Using LDA (VWN) in FLEUR, I calculate the density of states near the Fermi level of 14 crystals that contain iodine one by one until one comes to 0.850 states/eV per atom, within 0.020 states/eV per atom. The crystal structures come from an earlier relaxation with PBE+D3(BJ).

Below is the mean atomic mass of all candidates, known before the search.

```
candidate  structure  mean atomic mass (u)
AlAuPI           R3m                    95
HfSnP2I2          Pm                   102
NbMoI2N2       P-6m2                    78
BiI        rock salt                   168
AlPd4RuI2     I4/mmm                   101
La2PI2         P-3m1                   113
LaI2          I4/mmm                   131
La2TeI2         R-3m                   132
TiVI6          P-31m                   108
MoPI          P6_3mc                    85
TaBi2SbI2      P-6m2                   162
Ce2TeI2         R-3m                   132
Al2GePbI2       P3m1                    98
TaSbAs2I2      P-6m2                   118
```

Among crystals that contain iodine, earlier results show that a higher mean atomic mass mostly comes with a higher density of states near the Fermi level. So I use the mean atomic mass to decide which candidate to try.

Starting with TaBi2SbI2, I find 0.708 states/eV per atom.

The result is below the target. I therefore choose BiI, with a higher mean atomic mass of 168 u, and get 0.837 states/eV per atom.

The result for BiI is 0.837 states/eV per atom, which meets the target. I stop here after two runs.